**Matching a target effective electron mass within a set of crystals of two elements**

This section searches 8 crystals of two elements for an effective electron mass of 1.8 mₑ within 0.1 mₑ. Each candidate is calculated in turn with AM05 in Quantum ESPRESSO. For the structures, we rely on a prior relaxation with PBEsol. Earlier calculations give the band gap of each candidate, as the following table lists.

```
candidate,structure,band gap (eV)
HfO2,Pca2_1,4.44
SnS2,I-42d,1.80
P3N5,Imm2,2.54
ZrS2,I-42d,1.91
Ca3P2,P-3m1,0.90
TiS2,I-42d,1.41
TiO2,P3_221,3.44
Mg3P2,P-3m1,1.12
```

Among crystals of two elements, a larger band gap mostly goes with a larger effective electron mass, according to earlier results. The search uses this to pick the next candidate.

For the first candidate, TiS2, the calculation yields 1.3 mₑ.

To bring the result up, we take a crystal with a larger band gap, namely P3N5 at 2.54 eV. Its result is 0.8 mₑ.

The rule of thumb fails for P3N5, whose result moves away from the target. Other factors besides the band gap play a part. Since the result is too low, the next candidate has a larger band gap. We choose HfO2 (4.44 eV) and obtain 1.8 mₑ.

This crystal is the one the search looks for, so it ends here.